Goal: find a crystal among 15 hafnium-doped crystals with a substitution energy of 1.137 eV ± 0.080 eV. Each candidate gets its own PET-MAD-S 1.6 run in UPET 0.3.1. The table lists the distance to the site's neighbours of each candidate, known from previous calculations.

```
candidate	crystal structure	defect	mean distance to neighbours (Å)
BaSr2Ti3O9	P-3m1	Hf-doped, cell of 30 atoms	2.056
YIr2Si2	P4/nmm	Hf-doped, cell of 30 atoms	3.131
WMo7	Im-3m	Hf-doped, cell of 32 atoms	2.790
V3Si	Pm-3n	Hf-doped, cell of 32 atoms	2.800
ScAl	CsCl type	Hf-doped, cell of 32 atoms	2.903
Ti3TaSi8	Cm	Hf-doped, cell of 24 atoms	2.727
YSb	rock salt	Hf-doped, cell of 32 atoms	2.984
TiTaAl2	Pmmm	Hf-doped, cell of 32 atoms	2.888
TiC	rock salt	Hf-doped, cell of 32 atoms	2.231
Sc7InN8	C2/m	Hf-doped, cell of 48 atoms	2.211
TiNbAl2Ru4	R-3m	Hf-doped, cell of 32 atoms	2.679
TaWMoN3	P3m1	Hf-doped, cell of 24 atoms	2.234
YGe3	Cmcm	Hf-doped, cell of 32 atoms	2.956
Ti3Se4	P6_3/m	Hf-doped, cell of 28 atoms	2.650
ScInN2	R-3m	Hf-doped, cell of 28 atoms	2.220
```

Guide for the choice: in earlier results for hafnium-doped crystals, those with a larger distance to the site's neighbours mostly also have a higher substitution energy.

1. Candidate 1 is Hf-doped BaSr2Ti3O9, with a substitution energy of −0.776 eV.
2. The result is below the target, so the next candidate should have a larger distance to the site's neighbours. Hf-doped TiNbAl2Ru4 has 2.679 Å and comes out at −0.159 eV.
3. That's too low, so next is a crystal with a larger distance to the site's neighbours: Hf-doped YSb, at 2.984 Å. It gives 1.911 eV.
4. The last two results, joined by a straight line, point to a distance to the site's neighbours of about 2.870 Å. Among the candidates left, Hf-doped TiTaAl2 is nearest, with 2.888 Å, and gives −0.214 eV.
5. A linear estimate from the two most recent results suggests a distance to the site's neighbours of approximately 2.949 Å. The nearest remaining candidate is Hf-doped YGe3, with 2.956 Å, which yields 1.102 eV.

That matches the target of 1.137 eV, and the search is done after five runs.